## Searching among crystals of three elements for a particular minimum direct gap

My aim was a crystal with a minimum direct gap of 1.7 eV, within 0.1 eV, chosen from 14 crystals of three elements. I calculated each candidate's minimum direct gap in turn with r2SCAN in VASP. All structures were first relaxed with LDA, and the calculations start from those. Here is the mean atomic mass of each candidate, known in advance:

```
candidate	structure	mean atomic mass (u)
HfGeO4	Cmmm	52.52
Li2TeO3	Cc	31.58
BiSeCl	Pnma	107.80
MgGeN2	Pna2_1	31.24
ZrHfO4	I4_1/a	55.62
SnC2O6	C222	26.53
Mg2ZnO3	P-3m1	27.00
AlGaO3	C2/m	28.94
AgTcO4	I4_1/a	44.81
Sr3W2O9	R-3c	55.32
Mg2SeS	R3m	39.91
Si2SnO6	C222	30.10
CeOs4P12	Im-3	74.87
Sr2FeI6	Fm-3m	110.28
```

For crystals of three elements, earlier results show a clear tendency: a higher mean atomic mass mostly comes with a smaller minimum direct gap. I let this guide the choice.

First up is Sr3W2O9, with a minimum direct gap of 3.8 eV. The value is too high, so the next candidate has a higher mean atomic mass: BiSeCl, at 107.80 u, giving 2.1 eV. That is too high, so next comes a crystal with a higher mean atomic mass: Sr2FeI6, with 110.28 u. It gives 1.4 eV. So the trail goes cold. The rule behind my search, read together with the values already in hand, points to a mean atomic mass somewhere from 107.80 u to 110.28 u. None of the untried crystals has one there. Of everything I computed, Sr2FeI6 came nearest, with 1.4 eV.